The target is a minimum direct gap of 2.92 eV for MgSe (rock salt), with an accepted deviation of 0.04 eV. The required isotropic strain is found from a series of PBEsol calculations in the unnamed plane-wave code. The available settings are limited to -3, -2.5, -2, -1.5, -1, -0.5, 0, +0.5, +1, +1.5, +2, +2.5 and +3 %, and no runs are possible at other values.

The initial setting is 0 %, for which the calculation gives 2.50 eV. As the value falls short of the target and the direction of change is not yet known, a further run at +0.5 % is carried out. It yields 2.41 eV. From a linear estimate based on the last two results, the target is expected near -2.33 %. The closest setting that can be used is -2.5 %, where 3.04 eV is obtained. A linear estimate places the target at about -1.93 %. Since -2 % is the nearest setting available, the next run is made there, with a result of 2.92 eV. This result is accepted as within the tolerance, and the search is concluded.